Which of 10 crystals with the Heusler structure comes to a minimum optical phonon frequency of 166.93 cm⁻¹, within 4.00 cm⁻¹, was determined through successive PET-OMat-S calculations in UPET, one candidate per run.

Values of the bulk modulus from earlier calculations are available for all candidates and are given in the table.

| candidate | bulk modulus (GPa) |
|---|---|
| MgInAg2 | 69.26 |
| Al2AuPd | 139.80 |
| NbWMo2 | 244.74 |
| Ti2VPt | 154.67 |
| LiAgPd2 | 96.18 |
| MnAlFe2 | 227.55 |
| Mn2FeSn | 139.67 |
| TiCo2Hg | 154.85 |
| AlCuRu2 | 200.14 |
| Li2InCu | 40.55 |

The choice was guided by earlier results for crystals with the Heusler structure, in which a higher bulk modulus usually accompanied a higher minimum optical phonon frequency.

The search begins with MnAlFe2, which gives 235.12 cm⁻¹. This is too high, so a crystal with a lower bulk modulus is taken next: Al2AuPd, with a bulk modulus of 139.80 GPa. It gives 80.19 cm⁻¹. A linear estimate from the two latest results places the target near a bulk modulus of 188.93 GPa. The nearest remaining crystal is AlCuRu2 (200.14 GPa), which yields 137.11 cm⁻¹. The search ended without a match. Taken together, the results and the rule that guided the search place the sought crystal at a bulk modulus between 200.14 GPa and 227.55 GPa, yet none of the remaining candidates falls within that interval. The closest value obtained was that of AlCuRu2, at 137.11 cm⁻¹.